## Search over thickness of a film with (110) faces for a target electron affinity of ZnSe (zinc blende)

We search for the thickness of a film with (110) faces that brings the electron affinity of ZnSe (zinc blende) to 3.80 eV ± 0.01 eV, using PBE in VASP 6.6.1. The accessible settings are limited to 6.1, 8.1, 10.1 and 12.2 Å.

We start at 10.1 Å and obtain 3.98 eV. The value is too high, but a single point gives no direction. At 12.2 Å the result is 4.06 eV. The last step went the wrong way, so the next run is at 6.1 Å, on the other side. It gives 3.80 eV. That matches the target of 3.80 eV within the tolerance, and the search stops here.